Dependence of the volume per atom of MnFeNi5Pt (Pmm2) on biaxial strain in the (001) plane

Using PET-OMat-S in UPET 0.3.1, we search for the biaxial strain in the (001) plane at which MnFeNi5Pt (Pmm2) has a volume per atom of 11.632 Å³, to within 0.020 Å³. Calculations are available only at -3, -2, -1 and 0 %.

Starting at 0 %, we obtain 11.871 Å³. It is known that stretching a crystal usually gives it more volume. As the result was too high, the search moved to -2 % and obtained 11.645 Å³. This value falls within the tolerance, and no further runs are needed.